Which thickness of a film with (001) faces brings the density of states near the Fermi level of WMoSi4 (I4_1/amd) to 0.42 states/eV per atom, within 0.04 states/eV per atom, was established by successive PBEsol calculations with VASP 6.6.1. Calculations are available only at 3.9, 7.8, 11.7 and 15.6 Å, so the search is confined to these settings.

At 15.6 Å, the initial run yields 0.31 states/eV per atom.

With the first run placed at one end of the range of settings and its result too low, the remaining candidates all lay on one side, and the following run, at 11.7 Å, gave 0.40 states/eV per atom.

This lies within the tolerance, and the search ended there.